## Finding the biaxial strain in the (100) plane that gives NaFeO2 (C2/m) a chosen strain normal to the plane

SevenNet-0+D3(BJ) calculations in SevenNet 0.13.0 are used to find the biaxial strain in the (100) plane at which the strain normal to the plane of NaFeO2 (C2/m) equals 0.7 % to within 0.1 %. Runs are available at -1, -0.5, +0.5 and +1 % and at no other settings.

The search opens with a run at +1 %, which gives −0.8 %. The value obtained so far is too low. Since a crystal that is stretched in a plane usually gets thinner across it, the next run uses +0.5 %, which gives −0.4 %. Fitting a straight line through the last two runs, we expect the target near −0.88 %. The closest setting available is −1 %, and there the result is 0.8 %. The result is close enough to the target of 0.7 %, and no further runs are needed.